Finding the strain along [100] under uniaxial stress that gives CaCu2O3 (Pmmn) a chosen volume per atom

Using PBEsol in the unnamed code, we look for the strain along [100] under uniaxial stress that brings the volume per atom of CaCu2O3 (Pmmn) to 12.105 Å³, within 0.009 Å³. We can run calculations at -3, -1.5, 0, +1.5 and +3 % and at no other settings.

We start at -1.5 %, which gives 12.062 Å³. The value so far is too low. Since stretching a crystal usually gives it more volume, the next run moves to 0 %, which gives 12.104 Å³. This meets the target of 12.105 Å³ within the tolerance, so no further runs are needed.